## Finding the biaxial strain in the (0001) plane that gives WMo2 (CdI2 type) a target maximum zone-centre phonon frequency without LO shift

At what biaxial strain in the (0001) plane does the maximum zone-centre phonon frequency without LO shift of WMo2 (CdI2 type) reach 203.1 cm⁻¹, within 2.0 cm⁻¹? We answer this with PET-OMat-S calculations in UPET. We can carry out calculations at 0, +1.2, +2.4 and +3.6 %, and at no other settings.

At +1.2 % the result is 223.3 cm⁻¹. Too high, but a single run gives no direction, so we added a run at +2.4 %. It gives 213.1 cm⁻¹. The last two points, joined by a straight line, meet the target at about +3.6 %. We used +3.6 %, the nearest setting, which gives 202.2 cm⁻¹. This is close enough to 203.1 cm⁻¹, and the search ends after three runs.